### Finding the biaxial strain in the (001) plane that gives Cs2BrCl (P4/mmm) a set density

We calculate the density of Cs2BrCl (P4/mmm) with PBEsol+D3(BJ) in GPAW at several values of the biaxial strain in the (001) plane until it equals 4.665 g/cm³ within 0.010 g/cm³. The calculations can be run at -3, -1.5, 0 and +1.5 % and at no other setting.

A first run at -3 % yields 4.849 g/cm³. Value too high. Since stretching a crystal usually lowers its density, next: 0 %, giving 4.661 g/cm³.

This lies within the tolerance. Done after two runs. An interpolation between the runs gives about -0.06 % for exactly 4.665 g/cm³.